Target: a band gap of 2.017 eV, give or take 0.080 eV. Candidates: 15 films that contain aluminium. Method: PBE in VASP, one crystal per run.

Known mean nearest-neighbour distances of the candidates, from earlier calculations:

```
candidate          crystal structure                     film  mean nearest-neighbour distance (Å)
Al4SbAs2P(11-20)                P3m1                    6.1 Å                                 2.44
Al3GaSb3As(11-20)                R3m                   10.8 Å                                 2.60
SrZnAlSi2(11-20)                P3m1                    8.3 Å                                 2.61
Al2Ga3Sb5(100)                 I-4m2                    4.4 Å                                 2.64
Zn2Al5(100)                     C2/m                    9.4 Å                                 2.74
AlCo2Bi(001)                    P2_1                   10.0 Å                                 2.42
GaAlP2(010)                   Pmc2_1                   13.4 Å                                 2.35
AlGaInN3(100)                      –  10 Å, Ga at the surface                                 1.95
EuAl2Si2(11-20)                P-3m1                    8.4 Å                                 2.59
AlGaAsN(11-20)                   R3m                    3.6 Å                                 1.98
Al3CuPt(11-20)                  P3m1                    6.4 Å                                 2.50
NbAlO4(100)                     C2/m                    5.8 Å                                 1.85
Al2GaInN4(010)                    Cm                    6.5 Å                                 1.88
AlIn2N3(100)                       –  10 Å, In at the surface                                 1.98
VAlCoCu(110)                    P4mm                    5.9 Å                                 2.40
```

Among films that contain aluminium, a larger mean nearest-neighbour distance has mostly gone with a smaller band gap in earlier results, so the search uses that.

1. Zn2Al5(100) first. Its band gap is 0.000 eV.
2. The value falls short. A smaller mean nearest-neighbour distance should help, so AlGaAsN(11-20), at 1.98 Å. It gives 2.026 eV.

That matches the target of 2.017 eV, so this crystal is the one, found after two runs.